**The biaxial strain in the (001) plane that gives HfTiN2 (P4/mmm) a chosen Fermi velocity**

The aim is to find the biaxial strain in the (001) plane at which the Fermi velocity of HfTiN2 (P4/mmm) reaches 6.84 ×10⁵ m/s, within 0.01 ×10⁵ m/s. Calculations with revPBE in GPAW 26.7.0 answer this. The set of possible settings was limited to -1, 0, +1 and +2 %.

A first calculation at 0 % returns 6.99 ×10⁵ m/s.
The value is too high. A single run cannot show the trend, so we also run at +1 %. That gives 6.93 ×10⁵ m/s.
Fitting a straight line to the last two runs points to about +2.5 %. We take +2 % as the nearest option. The result is 6.84 ×10⁵ m/s.
The result falls within the tolerance. In total, the search took three runs.